At which biaxial strain in the (100) plane does the volume per atom of AlInCu2O4 (Imm2) reach 12.091 Å³, within 0.010 Å³? Answered by PBE calculations in VASP 6.6.1. The settings are limited to -1, -0.5, 0, +0.5 and +1 %.

Run 1, at 0 %, gives 12.227 Å³. So far the value is too high. It is known that stretching a crystal usually gives it more volume, so the next run uses -1 % and gives 12.088 Å³. The target of 12.091 Å³ is met within tolerance, so the search stops here. For exactly 12.091 Å³, interpolation between runs gives about -0.978 %.